## A target transverse speed of sound among crystals that contain magnesium

Task: among 8 crystals that contain magnesium, find one whose transverse speed of sound is 1.966 km/s, within 0.060 km/s. The transverse speed of sound comes from PBEsol calculations in the unnamed plane-wave code, done one at a time. The candidates and their known mean atomic masses are as follows.

```
candidate,structure,mean atomic mass (u)
MgGeN2,P3m1,31.24
Mg3InC,Pm-3m,39.95
Mg2Zn2CdS5,I-4m2,45.21
MgGaInSe4,R3m,74.96
Y3Mg2Zn,P-3m1,63.45
MgHfSi,P6_3/mmc,76.96
Mg2AlCuTe4,I-42m,81.19
MgCd5Te4Se2,P3m1,104.56
```

Among crystals that contain magnesium, a higher mean atomic mass mostly goes with a lower transverse speed of sound, according to earlier results. The search uses this as a guide.

The first candidate is MgCd5Te4Se2. Its transverse speed of sound comes out as 1.565 km/s. Since the value is too low, Mg2AlCuTe4 is chosen next for its lower mean atomic mass, 81.19 u. It gives 1.895 km/s. A straight line through the last two results puts the target at a mean atomic mass of about 76.16 u. Of the remaining candidates, MgHfSi comes nearest, with 76.96 u, and gives 2.754 km/s. No match was found. Judging by the results so far and the rule behind the search, the mean atomic mass of the wanted crystal should lie between 76.96 u and 81.19 u. No candidate left to try has a mean atomic mass in that interval. The closest was Mg2AlCuTe4, at 1.895 km/s.